Selection of a crystal with a specified transverse speed of sound from crystals that contain beryllium

The question addressed was which of 14 crystals that contain beryllium attains a transverse speed of sound of 5.23 km/s, within 0.10 km/s. The transverse speed of sound was calculated successively for single candidates, using PBEsol with VASP 6.6.1. The candidates are listed below together with their volume per atom, taken from earlier calculations.

| candidate | volume per atom (Å³) |
|---|---|
| Na2Be2SbAs (P-6m2) | 20.733 |
| ZrBeSi (P6_3/mmc) | 14.254 |
| NaBeBi (P6_3/mmc) | 24.244 |
| BeO (zinc blende) | 6.877 |
| Zn3Be3Te2Se3S (P31m) | 20.804 |
| BaBe2P2 (I4/mmm) | 17.419 |
| BeCd3Te4 (P-43m) | 30.776 |
| Be2Ge (antifluorite) | 12.644 |
| Be4SeS3 (P-43m) | 14.832 |
| BeCdSeS (R3m) | 20.675 |
| Ti2BeRu (P4/mmm) | 13.475 |
| Mg2BeCdS4 (Cm) | 20.730 |
| ZnBeCdTe3 (Cc) | 27.669 |
| ZnBeCdTe3 (P3m1) | 27.944 |

Earlier results for crystals that contain beryllium show that those with a larger volume per atom mostly have a lower transverse speed of sound. This is used to guide the choice of candidates. The calculations began with BeCdSeS, whose transverse speed of sound came out as 2.42 km/s. Since the last result was too low, a candidate with a smaller volume per atom was taken. For BeO (6.877 Å³), 7.13 km/s was obtained. A linear estimate from the last two results placed the target at a volume per atom of about 12.443 Å³. The nearest candidate left was Be2Ge (12.644 Å³), which gave 3.68 km/s. The search was ended without a match. From the results obtained so far and the rule by which the search was guided, the volume per atom of the wanted crystal is expected to lie between 6.877 Å³ and 12.644 Å³, but none of the untried candidates falls in that interval. The closest result was obtained for Be2Ge, with 3.68 km/s.